Which of 9 crystals that contain bromine reaches an elastic constant C12 of 37.16 GPa, within 1.00 GPa? To answer this, I computed the elastic constant C12 of one candidate at a time with PET-OMAD-S in UPET.

The volume per atom of every candidate is known from earlier calculations and is given in the following table.

| candidate | volume per atom (Å³) |
|---|---|
| SrBrF (P4/nmm) | 21.226 |
| Tl3I2Br (P4/mmm) | 33.473 |
| PbBrF (P4/nmm) | 21.699 |
| CsPbBr3 (cubic perovskite) | 40.511 |
| Cs3Rb2I3Br2 (I4/mmm) | 49.299 |
| Ba2CuBrO2 (R-3m) | 25.514 |
| CsHgIBr2 (P4/mmm) | 36.423 |
| RbBr (rock salt) | 40.086 |
| Ni2BrN (P-4m2) | 14.577 |

Earlier results for crystals that contain bromine show that those with a larger volume per atom mostly have a lower elastic constant C12. I used this trend to guide the choice of candidates.

The first candidate was CsHgIBr2, for which I obtained an elastic constant C12 of 17.83 GPa. With the result too low, I selected Tl3I2Br, which has a smaller volume per atom of 33.473 Å³. It yielded 14.43 GPa. For Tl3I2Br the value moved away from the target rather than toward it. The volume per atom therefore does not account for everything, but I kept using it as a guide. Since the result is below the target, the next candidate was Ba2CuBrO2, with a smaller volume per atom of 25.514 Å³. This gave 37.66 GPa. This agrees with 37.16 GPa within the tolerance, so no further candidates needed to be examined.